On the dependence of the lattice parameter a of Sc2O3 (R-3c) on share of Sc replaced by Pb

At which share of Sc replaced by Pb does the lattice parameter a of Sc2O3 (R-3c) reach 5.54 Å, within 0.01 Å? Calculations with PET-OMat-S in UPET are used to answer this. Calculations are available at 0, 3.57, 6.25 and 25 % and at no other settings.

The first run, at 0 %, gives 5.37 Å. The first run was placed at one end of the range of settings, and its result came out too low. Only settings on one side are left to try, so the search moves to 3.57 %, which gives 5.40 Å. A linear estimate from the last two results puts the target near 20.2 %. The closest setting that can be used is 25 %, where the result is 5.54 Å. That is close enough to the target of 5.54 Å, so no further run is needed.